### Picking one of the crystals that contain palladium by its density of states near the Fermi level

The target is a density of states near the Fermi level of 1.34 states/eV per atom, with a tolerance of 0.03 states/eV per atom. There are 9 crystals that contain palladium to choose from. We calculate them one at a time, with RPBE in GPAW. All structures had been relaxed in advance. That relaxation used PBE, a different method. Here are the candidates with their mean atomic mass. These values are known in advance.

| candidate | structure | mean atomic mass (u) |
|---|---|---|
| NiPdGe | P4/nmm | 79.25 |
| LiPd2Sn | Heusler | 84.62 |
| PdIr2 | I4/mmm | 163.62 |
| CaPd2As2 | I4/mmm | 80.55 |
| Co3PdSi3Ge | R3 | 55.01 |
| PdPtSi2 | Pmn2_1 | 89.42 |
| PdTeSe | C2/m | 104.33 |
| YPdC2 | Amm2 | 54.84 |
| MnCoPd3Pt3 | P-4m2 | 127.30 |

Earlier work on crystals that contain palladium gives us a hint. If the mean atomic mass is higher, the density of states near the Fermi level is mostly higher as well. We follow this hint when choosing.

1. We start with MnCoPd3Pt3. The calculation gives 1.10 states/eV per atom.
2. The value lies below the target. The next candidate should have a higher mean atomic mass. PdIr2 has 163.62 u, and it gives 1.33 states/eV per atom.

This is the crystal we were looking for. The search stops here.